For Ca2TiSnO6 (P4/mmm), I searched for the pressure that sets its lattice parameter c to 7.8516 Å, within 0.0080 Å, using PBEsol in Quantum ESPRESSO 7.5. The settings available to me were limited to 0, 3, 6, 9 and 12 GPa.

I started at 3 GPa and got 7.8064 Å.

So far the value was too low. It is well established that pressure usually shortens the lattice parameters, so the next setting to try was 0 GPa, and it gave 7.8488 Å. That is close enough to the target of 7.8516 Å, so the search ends after two runs.